WC calculations in GPAW, one candidate at a time, are used to find which of 15 crystals that contain arsenic reaches a band gap of 0.38 eV within 0.05 eV. Structures were relaxed beforehand with r2SCAN. The mean atomic mass, already known, is listed for each candidate:

| candidate | mean atomic mass (u) |
|---|---|
| GaB2Sb2As (Imm2) | 68 |
| InAs (zinc blende) | 95 |
| CdAs2 (I4_122) | 87 |
| SrZn2As2 (P-3m1) | 74 |
| WAs2 (Cmc2_1) | 111 |
| Zn3InAs2P (P-6m2) | 70 |
| In3SbAs2 (Cm) | 103 |
| Ga3AsP2 (P-3m1) | 58 |
| MgSiAsP (I2_12_12_1) | 40 |
| BAs (wurtzite) | 43 |
| ZnSnAsP (Cc) | 72 |
| CaFeAsF (P4/nmm) | 47 |
| GaIn4BAs3P3 (Cm) | 71 |
| GaAlAs2 (P1) | 62 |
| Al3Ga3Sb2As4 (Cm) | 69 |

The choice is guided by earlier results for crystals that contain arsenic: those with a higher mean atomic mass mostly have a smaller band gap.

We start with InAs, whose band gap comes out as 0.00 eV. Too low. A lower mean atomic mass is needed, so SrZn2As2 (mean atomic mass 74 u) is calculated, giving 0.25 eV. The linear estimate is a mean atomic mass of about 63 u. GaAlAs2, whose mean atomic mass is 62 u, comes nearest and gives 0.96 eV. A linear estimate places the target near a mean atomic mass of 72 u. The closest remaining candidate, ZnSnAsP at 72 u, yields 0.27 eV. Linear estimation suggests a mean atomic mass of about 70 u. Among those left, Zn3InAs2P (70 u) is closest, with a result of 0.00 eV. The result of Zn3InAs2P moved away from the target, against the rule of thumb, so the mean atomic mass is not all that counts. The search continues. Since the value lies below the target, we turn to GaB2Sb2As, whose mean atomic mass is lower at 68 u. It gives 0.41 eV. This crystal fulfils the requirement, and the search is complete after six runs.